Selecting from crystals that contain nitrogen by band gap

With PW91 in VASP, the band gap of 10 crystals that contain nitrogen is calculated in turn to find one within 0.100 eV of 2.337 eV. These calculations use structures previously relaxed with PBEsol.

For all candidates the mean atomic mass is known beforehand:

| candidate | structure | mean atomic mass (u) |
|---|---|---|
| Si3Ge3N8 | Pm | 29.6 |
| Ge3N4 | P31c | 39.1 |
| Ti2N2O | Cmc2_1 | 27.9 |
| HfMo2N3 | Cm | 68.7 |
| Zr3CN | R-3 | 59.9 |
| ScAl4InN6 | Cm | 29.3 |
| Ti2CrN3 | C2/m | 31.6 |
| Ge3N4 | P6_3/m | 39.1 |
| Sn3N4 | P31c | 58.9 |
| Si3N4 | P31c | 20.0 |

Earlier results for crystals that contain nitrogen show that those with a higher mean atomic mass mostly have lower values of band gap. This guides the choice.

The first result, for Sn3N4, is 0.366 eV.

That is too low, so a crystal with a lower mean atomic mass comes next: Ge3N4 (P31c), with 39.1 u. It gives 2.280 eV.

The search therefore ends here with the crystal sought.